**Screening crystals that contain magnesium by band gap**

Among 10 crystals that contain magnesium, we search for a band gap of 3.39 eV, with a tolerance of 0.10 eV. The band gap is calculated for one candidate after another, with PBE0@PBE in GPAW. The relaxation of the structures was done beforehand, with PBEsol. The mean atomic mass of each candidate is already known. It is listed below.

```json
[
  {"candidate": "Mg4Cd4Te3SeS4", "structure": "Imm2", "mean atomic mass (u)": 71},
  {"candidate": "Mg3CdS4", "structure": "P-43m", "mean atomic mass (u)": 39},
  {"candidate": "MgCdSe2", "structure": "R-3m", "mean atomic mass (u)": 74},
  {"candidate": "CaMgAl4O8", "structure": "F-43m", "mean atomic mass (u)": 21},
  {"candidate": "MgAs2O6", "structure": "P-42_1m", "mean atomic mass (u)": 30},
  {"candidate": "Sr3MgO4", "structure": "Pm-3m", "mean atomic mass (u)": 44},
  {"candidate": "MgZrAl2O6", "structure": "P4/mmm", "mean atomic mass (u)": 27},
  {"candidate": "Mg2SnSe2O2", "structure": "Cm", "mean atomic mass (u)": 51},
  {"candidate": "Mg3Zn2O5", "structure": "Immm", "mean atomic mass (u)": 28},
  {"candidate": "MgZnTe2", "structure": "R3m", "mean atomic mass (u)": 86}
]
```

For crystals that contain magnesium, earlier results show that the mean atomic mass and the band gap mostly move in opposite ways. So a higher mean atomic mass points to a smaller band gap. I chose candidates with this in mind. Our first candidate is MgAs2O6, with a calculated band gap of 2.49 eV. This is too low. So we pick a crystal with a lower mean atomic mass: CaMgAl4O8, with 21 u. It gives 7.00 eV. Fitting a straight line to the last two results, we expect the target at a mean atomic mass of about 28 u. The best match left is Mg3Zn2O5, with 28 u. This gives 4.90 eV. At this point no candidate is left to try in the expected range. The search rule and the earlier results put the mean atomic mass of the wanted crystal between 28 u and 30 u. The closest we found was MgAs2O6, at 2.49 eV. The search ends without a crystal that fits.